Here the target is a minimum direct gap of 1.79 eV for Sr2ScNbO6 (Amm2), within 0.04 eV, and the quantity we vary is the biaxial strain in the (010) plane. Calculations are done with PBEsol in VASP 6.6.1. Keep in mind that calculations are available only at -3, -1.5, 0, +1.5 and +3 %, so the answer has to be one of these settings.

A first run at 0 % gives 1.67 eV. Too low. To learn which direction helps, we make a second run at −1.5 % and obtain 1.42 eV.

Moving away from the target tells us to reverse. A run at +3 % yields 1.97 eV. Fitting a straight line to the last two results suggests +1.5 %. Rounding to the nearest available setting, we run +1.5 % and get 1.81 eV. That is close enough to the target of 1.79 eV, and the search ends after four runs.

All runs discussed so far are collected below in the order in which they were made.

\begin{tabular}{lr}
\hline
strain (\%) & minimum direct gap (eV) \\
\hline
0 & 1.67 \\
-1.5 & 1.42 \\
3 & 1.97 \\
1.5 & 1.81 \\
\hline
\end{tabular}